Finding the biaxial strain in the (001) plane that gives BAsO4 (I-4) a chosen volume per atom

Which biaxial strain in the (001) plane gives BAsO4 (I-4) a volume per atom of 12.5 Å³? A deviation of up to 0.1 Å³ is accepted. The volume per atom is calculated with PET-OMat-S in UPET. Runs are possible only at -3, -1.5, 0, +1.5 and +3 %.

We start at 0 % and get 12.0 Å³.

Current value: too low. Because stretching a crystal usually gives it more volume, we move to +3 %. Result: 12.5 Å³.

That is within the tolerance, so no further run is needed. Total: two runs.